Goal: one of 13 crystals of space group C2/m with an effective hole mass of 0.6 mₑ, within 0.1 mₑ. Candidates are calculated singly with PBEsol in the unnamed plane-wave code.

Earlier calculations provide the band gap for all candidates, as follows.

| candidate | band gap (eV) |
|---|---|
| Li3Ag5O4 | 0.8 |
| In2IBr | 0.8 |
| SrCaCd4P4 | 0.8 |
| BaAuO2 | 1.2 |
| TaZn2N3 | 1.0 |
| YSc8Ga2InN12 | 0.4 |
| K2WO4 | 4.6 |
| Li3Al2GaO6 | 5.2 |
| Sc2Al3GaN6 | 1.6 |
| Ca3ZrHf2N6 | 0.4 |
| SrCaZn4P4 | 0.7 |
| LaY2Cu3O6 | 2.5 |
| Sc4AlGaN6 | 0.6 |

I choose the next candidate using a trend seen earlier for crystals of space group C2/m: where the band gap is larger, the effective hole mass is mostly larger as well. For SrCaZn4P4, the first candidate, the effective hole mass comes out as 0.2 mₑ. Since this falls short, the next candidate should have a larger band gap. I choose Sc2Al3GaN6, at 1.6 eV, and get 0.5 mₑ. This crystal meets the target, and I end the search.